Using GPAW 26.7.0 with r2SCAN, we calculate the density of states near the Fermi level of 11 films that contain titanium one by one until one comes to 0.479 states/eV per atom, within 0.030 states/eV per atom.

Earlier calculations already provide the mean nearest-neighbour distance for every candidate, listed here.

```
candidate        crystal structure                     film  mean nearest-neighbour distance (Å)
ZrTiSi2Ge2(100)                 C2                    8.7 Å                               2.5705
Ti2Rh2BiAs(110)                  –   8 Å, Bi at the surface                               2.5116
TiC(001)                 rock salt                    6.4 Å                               2.1281
TiTaSi4(110)                  F222                    4.1 Å                               2.5002
Ti2AlCu(110)                  Pmmm                    6.9 Å                               2.6600
Ti3Al2(0001)                     –  12 Å, Al at the surface                               2.8508
TiGe2(010)                    Fddd                    8.5 Å                               2.5880
TiCu2(001)                    Cmcm                    4.4 Å                               2.5163
TiSi(010)                     Cmmm                   12.3 Å                               2.6405
TiMo(010)                     Cmmm                   11.6 Å                               2.6674
TiAl(101)                   P4/mmm                   11.5 Å                               2.7799
```

Among films that contain titanium, a larger mean nearest-neighbour distance has mostly gone with a higher density of states near the Fermi level in earlier results, and the search uses this as a guide. The first candidate is TiCu2(001), and its density of states near the Fermi level comes out as 0.634 states/eV per atom. Too high. The next choice is TiTaSi4(110), whose mean nearest-neighbour distance of 2.5002 Å is smaller, and its result is 0.476 states/eV per atom. This crystal falls within the tolerance and is therefore the match. The search took two runs.